## Choosing the strain along [11-20] under uniaxial stress for a desired Fermi velocity in Ru3Mo (P-6m2)

The aim of this search is to find the strain along [11-20] under uniaxial stress at which the Fermi velocity of Ru3Mo (P-6m2) reaches 4.69 ×10⁵ m/s, within 0.01 ×10⁵ m/s. The question is answered with PBE calculations in ABINIT 10.8.3. The calculations are possible at the settings -1.5, 0, +1.5 and +3 % and at no others.

Starting at 0 %, the calculation returns 4.67 ×10⁵ m/s.

The result so far is too low, but with only one point the direction of change is not yet known. A second run at -1.5 % gives 4.69 ×10⁵ m/s.

This is within the tolerance, and the search ends here after two runs.